The aim is to find, among 9 crystals that contain mercury, a crystal whose density of states near the Fermi level comes to 0.830 states/eV per atom within 0.030 states/eV per atom. The density of states near the Fermi level of one candidate at a time is calculated with revTPSS in VASP. The calculations start from crystal structures that had previously been relaxed with PBEsol. The table below gives the mean atomic mass of each candidate, which was already known before the search began.

| candidate | structure | mean atomic mass (u) |
|---|---|---|
| Ba2CuHgO4 | P4/mmm | 75.3 |
| CeIn3Hg2Rh | P-4m2 | 141.2 |
| Hg3Os4Si3 | C2/m | 144.7 |
| Li4HgGeO4 | C2/m | 36.5 |
| Ba2CdHgO4 | P4/mmm | 81.5 |
| Hg4SnTe4Se | R3m | 151.0 |
| CaLiAlHg | F-43m | 68.6 |
| AlHg3 | I4/mmm | 157.2 |
| Mn4HgPb | P-6m2 | 104.6 |

The choice of candidates followed a trend seen in earlier results for crystals that contain mercury, where a higher mean atomic mass mostly comes with a higher density of states near the Fermi level.

1. A first calculation, for CeIn3Hg2Rh, returns 0.943 states/eV per atom.
2. To bring the value down, the search turns to Mn4HgPb, which has a lower mean atomic mass of 104.6 u. Its result is 0.809 states/eV per atom.

That result matches the target of 0.830 states/eV per atom, so this crystal is the one that was sought.